Search among crystals of three elements for a specified volume per atom

Question: which of 9 crystals of three elements has a volume per atom of 11.7 Å³, within 0.3 Å³? The volume per atom is calculated for one candidate at a time with r2SCAN in GPAW 26.7.0. The mean atomic mass of every candidate is already known and is listed below.

| candidate | structure | mean atomic mass (u) |
|---|---|---|
| AgBiTe2 | P4/mmm | 143 |
| Ti3AlSi | Pm-3m | 40 |
| NaLi3H4 | Pm-3m | 6 |
| LaRh2As2 | P4/nmm | 99 |
| Mg3InAg4 | R-3m | 77 |
| ZrHfO4 | P2_12_12 | 56 |
| CuRh2Sn | Heusler | 97 |
| TaNb3C4 | Pm-3m | 63 |
| YGaN2 | P3m1 | 47 |

Earlier results for crystals of three elements show that those with a higher mean atomic mass mostly have a larger volume per atom. This guides the choice of candidates.

Starting with AgBiTe2 gives a volume per atom of 29.8 Å³. With the result too high, the search moves to NaLi3H4, whose mean atomic mass is 6 u, a lower value. It yields 9.8 Å³. Since the result falls short, Ti3AlSi is chosen for its higher mean atomic mass of 40 u. Result: 19.2 Å³. After three runs, the search ends without a candidate. The guiding rule and the data collected place the required mean atomic mass between 6 u and 40 u, and no remaining untried candidate lies there. Closest result: NaLi3H4, with 9.8 Å³.